### Selecting from crystals with the spinel structure by lattice parameter a

This search covers 11 crystals with the spinel structure and targets a lattice parameter a of 9.5302 Å within 0.1000 Å. The lattice parameter a is calculated for each candidate in turn, with PET-MAD-S 1.6+D3(BJ) in UPET 0.3.1.

The table below gives the known mean atomic mass of every candidate.

```
candidate  mean atomic mass (u)
Al2CdS4                   42.09
MgSc2Se4                  61.44
Sc2CdS4                   47.22
MgGa2O4                   32.54
Ga2CdS4                   54.30
MgSc2O4                   25.46
ZnCo2S4                   44.50
MgSc2S4                   34.64
Y2CdS4                    59.78
Mg2GeO4                   26.46
In2CdS4                   67.18
```

Among crystals with the spinel structure, a higher mean atomic mass has mostly gone with a larger lattice parameter a in earlier results. We use this to pick candidates.

Starting with Ga2CdS4, we obtain a lattice parameter a of 10.3593 Å. The value is above the target. The next candidate should have a lower mean atomic mass. ZnCo2S4 has 44.50 u, and it gives 9.5221 Å. This crystal is the one we were looking for, and the search ends here after two runs.